### Tuning the lattice parameter a of Y (hcp) by pressure

The aim is to find the pressure that brings the lattice parameter a of Y (hcp) to 3.5345 Å within 0.0060 Å, using PBEsol calculations performed in VASP 6.6.1. The available runs are restricted to the settings 0, 1, 2 and 4 GPa.

The first run, at 0 GPa, gives 3.5932 Å. It is known that pressure usually shortens the lattice parameters. With the present value too high, the appropriate next setting is 1 GPa, and it gives 3.5630 Å.

From the last two runs, a linear estimate puts the target at approximately 1.9 GPa. The next run is therefore at 2 GPa, the nearest setting available, and gives 3.5343 Å. This lies within the tolerance, and the search is complete after three runs.